# Searching among crystals of four elements for a chosen band gap

Which of 9 crystals of four elements reaches a band gap of 0.248 eV, within 0.060 eV? To answer this, I computed the band gap of one candidate at a time with HSE06 in PySCF. Before these calculations, I had relaxed all structures with r2SCAN. The following table lists the mean atomic mass, already known for every candidate.

\begin{tabular}{lrr}
\hline
candidate & structure & mean atomic mass (u) \\
\hline
ScCuTeS & Pmm2 & 67 \\
SiSnPb2Sb4 & I-4 & 131 \\
Sn3PbSe2S2 & P4/mmm & 98 \\
Cd2Sn2As3P & C2 & 90 \\
YAgTeS & Pmm2 & 89 \\
InCdPS & R3m & 73 \\
Cd2Hg2SeS3 & P3m1 & 100 \\
Ba2Ag2CS & P-6m2 & 89 \\
ScGa2BN4 & P3m1 & 31 \\
\hline
\end{tabular}

For crystals of four elements, previous results indicate that the band gap is mostly smaller when the mean atomic mass is higher. This guided my selection. I began with YAgTeS and found a band gap of 0.701 eV. The result lies above the target, which calls for a higher mean atomic mass. I took Cd2Hg2SeS3, at 100 u, and its calculation gave 0.644 eV. With the result too high, I selected SiSnPb2Sb4, which has a higher mean atomic mass of 131 u. It yielded 0.000 eV. After three runs, the search ends without a match. The results so far, together with the rule that guided the search, place the wanted crystal at a mean atomic mass between 100 u and 131 u, yet none of the untried candidates falls in that interval. The closest value I obtained was 0.000 eV, for SiSnPb2Sb4.